Which of 15 crystals that contain niobium has a bulk modulus of 216.98 GPa within 5.00 GPa? The bulk modulus is calculated with PET-MAD-S 1.6 in UPET 0.3.1, one candidate at a time. Values of mean nearest-neighbour distance for all candidates, taken from earlier calculations, are as follows.

| candidate | mean nearest-neighbour distance (Å) |
|---|---|
| Nb2W2Mo (C2/m) | 2.76 |
| Ti2Nb2CN3 (I4/mmm) | 2.16 |
| HfTi2NbN4 (P4mm) | 2.12 |
| Sc2Nb2CN3 (R-3m) | 2.21 |
| Zr2Ti2NbWN6 (P3m1) | 2.18 |
| ZrTaNb4N6 (Cm) | 2.23 |
| TaNbWC3 (I4mm) | 2.18 |
| NbVSiGe (Pmmm) | 2.57 |
| Zr5NbN6 (C2/m) | 2.26 |
| Ta3NbC4 (Cmmm) | 2.22 |
| Nb7Mo (I4/mmm) | 2.84 |
| Ti3Nb2V2N7 (R3m) | 2.10 |
| Nb2V2N5 (Cm) | 2.01 |
| TiNbSiC (R3m) | 2.28 |
| HfNbN2 (P4/mmm) | 2.24 |

Previous results for crystals that contain niobium link a larger mean nearest-neighbour distance mostly to a lower bulk modulus, and the choice is based on this.

The first candidate, Nb7Mo, gives 114.94 GPa. Too low. The next candidate has a smaller mean nearest-neighbour distance: TiNbSiC, at 2.28 Å, gives 172.48 GPa. This is too low, so a crystal with a smaller mean nearest-neighbour distance follows: Ti3Nb2V2N7 (2.10 Å), which gives 271.06 GPa. A straight line through the last two results puts the target at a mean nearest-neighbour distance of about 2.20 Å. Of those left, Sc2Nb2CN3 (2.21 Å) comes nearest and gives 223.47 GPa. A straight line through the last two points gives a mean nearest-neighbour distance of about 2.23 Å. We take ZrTaNb4N6, whose mean nearest-neighbour distance of 2.23 Å is nearest among those left, and obtain 252.29 GPa. The result for ZrTaNb4N6 moved away from the target, against the rule of thumb, so the mean nearest-neighbour distance is not all that counts. The search continues. A larger mean nearest-neighbour distance should lower the result, so Zr5NbN6 (2.26 Å) is calculated next, giving 216.87 GPa. This is the crystal sought, and the search ends.